For HfSnTe2Se2 (single layer), the share of Se replaced by S giving a mean nearest-neighbour distance of 2.751 Å within 0.005 Å is sought by calculation (PBEsol, SIESTA 5.4.2). Settings that can be run are limited to 0, 25, 50, 75 and 100 %.

Run 1, at 75 %, gives 2.659 Å. Below target. To find the direction, a second run at 100 %: 2.658 Å. The value moved away from the target, so the next run is at 25 %, on the opposite side. It gives 2.704 Å. Still short of the target. Next run further on, at 0 %: 2.752 Å. The target was 2.751 Å, and this result is within tolerance. Done.

Runs, in chronological order:

| share replaced (%) | mean nearest-neighbour distance (Å) |
|---|---|
| 75 | 2.659 |
| 100 | 2.658 |
| 25 | 2.704 |
| 0 | 2.752 |